Among 11 crystals of space group C2/m that contain oxygen, the aim was an effective hole mass of 1.58 mₑ to within 0.10 mₑ. Each candidate was calculated in turn with mBJ in VASP 6.6.1. All structures had first been relaxed with r2SCAN.

Earlier calculations had given the band gap for every candidate, as listed below.

```
candidate  band gap (eV)
TaPb2BiO6          2.865
ScTaPb2O6          3.434
LaTaPb2O6          3.121
NbNO               2.233
LuYSi2O7           6.882
La2YAlO6           4.135
La2Si2O7           4.930
In2Ge2O7           4.321
Ge3SnO8            3.164
Ca6Si2SO           1.026
TaFePb2O6          1.672
```

Among crystals of space group C2/m that contain oxygen, earlier results had shown that the effective hole mass was mostly larger where the band gap was larger. We used this to pick candidates.

The search began with LuYSi2O7, at 4.06 mₑ.

Too high: the next choice was Ge3SnO8, whose band gap was smaller at 3.164 eV. The result was 1.70 mₑ.

From a straight line through the two latest results, the target lay near a band gap of 2.975 eV. We took TaPb2BiO6, at 2.865 eV, and obtained 0.53 mₑ.

Since the result was too low, we chose LaTaPb2O6, with a larger band gap of 3.121 eV. It gave 1.02 mₑ.

The search closed after four runs without a result. Judged by the values obtained and the rule guiding the search, the band gap sought lay between 3.121 eV and 3.164 eV. None of the candidates not yet computed fell within those limits. The closest value was 1.70 mₑ, for Ge3SnO8.